**The transverse speed of sound of crystals that contain manganese and a search for a target value**

We search 15 crystals that contain manganese for one with a transverse speed of sound of 3.21 km/s. A deviation of up to 0.08 km/s is accepted. Each candidate is calculated in turn with r2SCAN in the unnamed plane-wave code.

For each candidate, earlier calculations provide the mean nearest-neighbour distance. The table collects these values.

| candidate | mean nearest-neighbour distance (Å) |
|---|---|
| MgMnF6 (Fm-3m) | 1.8218 |
| SrMnSO6 (P312) | 1.7857 |
| Mn3Cd2Re3Ge4 (Cmmm) | 2.5822 |
| MnCo2Si (Heusler) | 2.4180 |
| MnHgO3 (cubic perovskite) | 2.0359 |
| TiMnIrGe (F-43m) | 2.5847 |
| HfMnIrGe (F-43m) | 2.6678 |
| TiMnF6 (R-3) | 1.9024 |
| TiMnRhGe (F-43m) | 2.5729 |
| MnCoF6 (R-3) | 1.8419 |
| Mn2FeC6N6 (P-31m) | 1.3623 |
| MnAu (CsCl type) | 2.7816 |
| MnPdSb (half-Heusler) | 2.6874 |
| MnCd2Re5Ge4 (Cmmm) | 2.6097 |
| La2MnCdO6 (R-3) | 2.0332 |

Within crystals that contain manganese, crystals with a larger mean nearest-neighbour distance mostly show a lower transverse speed of sound. This comes from earlier results. It guides which candidate we try. The first crystal tried is MnCd2Re5Ge4. The result is 2.68 km/s. Since the result is too low, the next candidate has a smaller mean nearest-neighbour distance. It is MnCo2Si, whose mean nearest-neighbour distance is 2.4180 Å. The calculation gives 4.12 km/s. A straight line through the last two results puts the target at a mean nearest-neighbour distance of about 2.5391 Å. Among the remaining candidates, TiMnRhGe comes nearest, at 2.5729 Å. It gives 3.64 km/s. The value is too high. We therefore choose a crystal with a larger mean nearest-neighbour distance. That crystal is TiMnIrGe, with 2.5847 Å. It gives 3.21 km/s. This value is close enough to 3.21 km/s. The search is complete after four runs.